We have 12 crystals of space group P4mm that contain oxygen. We want one with a band gap of 1.9 eV, give or take 0.1 eV. Each candidate is calculated separately with PBEsol in GPAW 26.7.0. From earlier calculations, we already know the mean nearest-neighbour distance of each candidate. Here they are.

<table>
<tr><th>candidate</th><th>mean nearest-neighbour distance (Å)</th></tr>
<tr><td>TiSbO3</td><td>1.9621</td></tr>
<tr><td>BaSrTi2O6</td><td>2.0917</td></tr>
<tr><td>BaSrTiSnO6</td><td>2.1403</td></tr>
<tr><td>Ta3SbO10</td><td>1.9018</td></tr>
<tr><td>ZrTiGe2O6</td><td>1.9462</td></tr>
<tr><td>BaSrZrHfO6</td><td>2.2344</td></tr>
<tr><td>ZrHfPb2O6</td><td>2.1328</td></tr>
<tr><td>CaTiPb2O6</td><td>2.0625</td></tr>
<tr><td>HfTi2Pb3O9</td><td>2.0458</td></tr>
<tr><td>AlCuO2</td><td>1.9350</td></tr>
<tr><td>Ca2HfSnO6</td><td>2.0964</td></tr>
<tr><td>IrWMoO9</td><td>1.8823</td></tr>
</table>

Here is a rule of thumb for crystals of space group P4mm that contain oxygen. When the mean nearest-neighbour distance is larger, the band gap is mostly larger, too. Earlier results support this, and we use it to choose.

Take Ca2HfSnO6 first. It gives 3.3 eV. That is too high. So we want a crystal whose mean nearest-neighbour distance is smaller. We take ZrTiGe2O6, with a mean nearest-neighbour distance of 1.9462 Å. It gives 1.5 eV. The last two results define a straight line. That line reaches the target near a mean nearest-neighbour distance of 1.9796 Å. So we take TiSbO3, at 1.9621 Å, and get 0.0 eV. That is a step back. TiSbO3 moved away from the target, against the trend. So the mean nearest-neighbour distance alone does not decide it. We fell short. So we pick BaSrTi2O6, which has a larger mean nearest-neighbour distance of 2.0917 Å. The result is 1.8 eV. This meets 1.9 eV within the tolerance. So the search has found its crystal.